Which of 8 films that contain yttrium has a surface energy of 2.39 J/m², within 0.06 J/m²? The surface energy is calculated with PBE in VASP, one candidate at a time.

The table below gives the mean nearest-neighbour distance of every candidate. These values come from earlier calculations.

| candidate | crystal structure | film | mean nearest-neighbour distance (Å) |
|---|---|---|---|
| YZn4Au(11-20) | P6/mmm | 6.6 Å | 2.73 |
| La2LuYO6(010) | Cm | 7.6 Å | 2.21 |
| YFe2B2(100) | I4/mmm | 7.2 Å | 2.08 |
| YMg(110) | CsCl type | 10.8 Å | 3.25 |
| YSc2N3(010) | Immm | 9.4 Å | 2.24 |
| Y2HfO5(001) | Cmcm | 10.9 Å | 2.10 |
| YCu(110) | CsCl type | 9.8 Å | 2.86 |
| YSc4N5(100) | C2/m | 18.8 Å | 2.18 |

Earlier results for films that contain yttrium show that those with a larger mean nearest-neighbour distance mostly have a lower surface energy. This guides the choice of candidate.

The search begins with YMg(110), which gives a surface energy of 0.96 J/m². Too low. The next candidate should have a smaller mean nearest-neighbour distance. YSc2N3(010), at 2.24 Å, gives 1.03 J/m². The result is too low. We turn to a smaller mean nearest-neighbour distance and choose YFe2B2(100) (2.08 Å). It yields 2.39 J/m². The crystal matches the target within the tolerance. The search ends.